## Searching among crystals that contain calcium for a chosen effective electron mass

Here we search among 11 crystals that contain calcium for a crystal with an effective electron mass of 0.22 mₑ, give or take 0.01 mₑ. Each candidate is calculated separately with GLLB-SC in GPAW 26.7.0. For these calculations we started from crystal structures that had been relaxed with PBEsol. For each candidate we also know the minimum direct gap from previous calculations. These values are collected in the following table.

| candidate | minimum direct gap (eV) |
|---|---|
| CsCaF3 (cubic perovskite) | 12.8 |
| CaSb2O6 (P-31m) | 5.8 |
| Ca2PBr (R-3m) | 3.5 |
| CaZn2O3 (P3m1) | 3.1 |
| CaBr2 (Pnnm) | 8.2 |
| Ca3AsN (Pm-3m) | 2.2 |
| Ba2CaWO6 (Fm-3m) | 5.2 |
| CaZnTeSe (R3m) | 2.6 |
| Ca2Zn2SeS3 (P3m1) | 2.8 |
| CaS (rock salt) | 5.3 |
| Ca3AsPO8 (R3m) | 7.5 |

A helpful pattern comes from earlier results for crystals that contain calcium: when the minimum direct gap is larger, the effective electron mass is mostly larger too. We use this to decide where to look. The first candidate is CaBr2, and the calculation gives an effective electron mass of 0.36 mₑ. To bring the value down toward the target, we pick a crystal with a smaller minimum direct gap, namely CaSb2O6 with 5.8 eV. It yields 0.50 mₑ. For CaSb2O6 the rule of thumb fails, since the value moved away from the target. We keep in mind that the minimum direct gap is not all that counts and continue. To bring the value down toward the target, we pick a crystal with a smaller minimum direct gap, namely CaZnTeSe with 2.6 eV. It yields 0.15 mₑ. From a linear estimate based on the last two results, the target lies at a minimum direct gap of about 3.2 eV. Among those left, CaZn2O3 is nearest (3.1 eV) and gives 0.33 mₑ. This is too high, so we next try a crystal with a smaller minimum direct gap: Ca2Zn2SeS3, whose minimum direct gap is 2.8 eV. It gives 0.22 mₑ. So this is the crystal we were looking for, with a result close enough to 0.22 mₑ. The search took five runs.